# Screening crystals that contain rhodium for a target elastic constant C33

The search covers 14 crystals that contain rhodium. Sought: an elastic constant C33 of 284.6 GPa within 9.0 GPa, calculated with SevenNet-0 in SevenNet, one candidate per run. Candidates and their formation energy from prior calculations:

\begin{tabular}{lrr}
\hline
candidate & structure & formation energy (eV/atom) \\
\hline
Al3NiPtRh & P3m1 & -0.92 \\
CuRh2Mo2 & I4mm & -0.13 \\
TaCo2Rh & P4/mmm & -0.32 \\
Nb2Al5Cu2Rh5 & P4mm & -0.70 \\
Al4NiRhIr2 & P4mm & -0.91 \\
TaCu2Rh & P4/mmm & -0.08 \\
Mn3Al3Rh2 & P-6m2 & -0.41 \\
Al4AgRhRu2 & R-3m & -0.64 \\
Ni2RhMo & P3m1 & 0.04 \\
CoNiRh & P3m1 & 0.08 \\
RhIr2Mo & P3m1 & -0.14 \\
TiCo3Rh3W & P-4m2 & -0.31 \\
Co2RhMo & P3m1 & 0.06 \\
Al2CoRh & P4/mmm & -0.86 \\
\hline
\end{tabular}

The choice of candidate relies on earlier results for crystals that contain rhodium, in which a higher formation energy mostly came with a higher elastic constant C33. First run on RhIr2Mo: 410.6 GPa. The result is too high. The next candidate is Nb2Al5Cu2Rh5, with a lower formation energy of -0.70 eV/atom. It gives 194.7 GPa. A linear estimate through the last two points gives a formation energy of about -0.47 eV/atom. Candidate Mn3Al3Rh2 (-0.41 eV/atom) is nearest and gives 240.1 GPa. A higher formation energy should raise the result. Candidate TiCo3Rh3W (-0.31 eV/atom) gives 279.1 GPa. That matches the target within tolerance. The search ends with this crystal.